La2AlAs3 (P-6m2): lattice parameter c against pressure

This search varies the pressure for La2AlAs3 (P-6m2). The target is a lattice parameter c of 10.664 Å, give or take 0.004 Å. The calculations use PBE in CP2K. The runs are limited to 0, 0.5, 1, 1.5 and 2 GPa.

At 0 GPa, the first run yields 10.737 Å. The value so far is too high. We know that pressure usually shortens the lattice parameters. This points to 1 GPa as the next setting. It gives 10.699 Å.

Drawing a straight line through the last two results gives about 1.92 GPa. The nearest setting we can use is 2 GPa. There the value is 10.662 Å. This is close enough to the target of 10.664 Å. The search is complete.